The aim is to find the thickness of a film with (110) faces that brings the mean nearest-neighbour distance of LaSe (rock salt) to 2.9105 Å, to within 0.0050 Å. Each run is a calculation with r2SCAN+D3(BJ) in the unnamed code. Calculations are available only at 4.3, 8.5, 12.8 and 17 Å.

The search begins at 8.5 Å, which gives 2.9861 Å. This is above the target. One run does not show which way to go, so a second run is made at 12.8 Å. It gives 2.9869 Å. That moved away from the target. The next run therefore goes to the other side, at 4.3 Å, and gives 2.9102 Å. Since the value is now within the tolerance, no further runs are needed. The search took three runs in all.